We determine the thickness of a film with (10-11) faces at which the minimum direct gap of Rb2O (R-3m) reaches 0.59 eV to within 0.01 eV, using PBEsol calculations in CP2K. Prior to these calculations, all structures were relaxed using PBE. No settings other than 7.3, 10.9, 14.6 and 18.2 Å were included in the calculations.

At 14.6 Å, the first run returns 0.39 eV. The value so far is below the target. To establish the direction of change, a second run is made at 18.2 Å, returning 0.35 eV.

As the last step went the wrong way, a run on the other side, at 10.9 Å, is made. This yields 0.46 eV. The last step went the right way but stopped short of the target, so 7.3 Å is tried next, returning 0.59 eV. The target is reproduced within the tolerance, and the search terminates at this point.